# Which of the crystals of space group P-6m2 has the wanted mean nearest-neighbour distance

I want to find, among 11 crystals of space group P-6m2, one with a mean nearest-neighbour distance of 2.68 Å within 0.02 Å. Each candidate is calculated separately with MACE-MPA-0 in MACE 0.3.16.

Below is the mean atomic mass of every candidate, known before the search.

```
candidate  mean atomic mass (u)
Ti4AlCdC2                  44.4
Ca3ZnO4                    31.2
LaGaGe                     93.8
Sc2PdSnO6                  41.1
BaSrV2S6                   51.9
Li6CS                      10.7
CaCdAsCl                   65.7
MgAg6P4                    72.3
TiMo2N3                    47.0
Li6SeC                     16.6
MgSnO2                     43.8
```

Among crystals of space group P-6m2, a higher mean atomic mass has mostly gone with a larger mean nearest-neighbour distance in earlier results, and this guides my choice.

The first candidate is Ca3ZnO4. Its mean nearest-neighbour distance is 2.23 Å. Since that falls short, I pick MgAg6P4, with the higher mean atomic mass of 72.3 u. Its result is 2.68 Å. This crystal is the answer, and I need no further candidates.